### The mean nearest-neighbour distance of WMoTe2S2 (P3m1) as a function of shear strain between [1-100] and [11-20]

My aim in this section is to find the shear strain between [1-100] and [11-20] at which WMoTe2S2 (P3m1) attains a mean nearest-neighbour distance of 2.516 Å, to within 0.001 Å. The calculations were done with rev-vdW-DF2, using VASP 6.6.1. The available data are limited to the settings 0, +2.25, +4.5 and +6.75 %.

A first calculation at 0 % yields 2.532 Å. I began at one end of the range of settings, and the result there was too high. All remaining candidates lie on the opposite side, so the second run uses +2.25 %. It gives 2.523 Å. From the last two runs, a linear estimate puts the target at roughly +4.0 %. At +4.5 %, the nearest available setting, the result is 2.515 Å. This lies within the tolerance of the target, so I end the search here, after three runs.

The table below lists all the runs described above, in the order in which I made them.

| strain (%) | mean nearest-neighbour distance (Å) |
|---|---|
| 0 | 2.532 |
| 2.25 | 2.523 |
| 4.5 | 2.515 |